The task is to find which of 15 crystals that contain arsenic has a Debye temperature of 179.9 K, within 10.0 K. For this, the Debye temperature of one candidate after another is calculated with r2SCAN, using VASP 6.6.1. Before the search is started, the known values of volume per atom for the candidates are listed, taken from earlier calculations.

| candidate | structure | volume per atom (Å³) |
|---|---|---|
| AlGaInAs3 | P3m1 | 24.6 |
| AlGa2As3 | P3m1 | 22.8 |
| Fe3As | Pm-3n | 12.4 |
| Al4AsP3 | I-42m | 21.0 |
| AlGa5As6 | P3m1 | 22.8 |
| Be2SiSnSb2As2 | P1 | 23.4 |
| AlInAsP | P3m1 | 24.2 |
| Ga3SbAs2 | P3m1 | 24.8 |
| Ca4As2O | I4/mmm | 22.8 |
| Sr6BiAsN2 | Fm-3m | 27.6 |
| K4CdAsP | R3m | 37.3 |
| In2AgAsTe2 | I-4m2 | 32.1 |
| AlB2As3 | P3m1 | 16.6 |
| In2CdSiAs4 | I-42m | 26.2 |
| AlB2As3 | Imm2 | 16.5 |

In earlier results for crystals that contain arsenic, crystals with a larger volume per atom mostly showed a lower Debye temperature. Candidates are therefore picked with this trend in mind. First, AlB2As3 (Imm2) is calculated, and a value of 555.2 K is found. The result lies above the target. For this reason K4CdAsP is taken next, as its volume per atom is larger (37.3 Å³). A value of 185.2 K is obtained. The crystal that was sought has thus been found.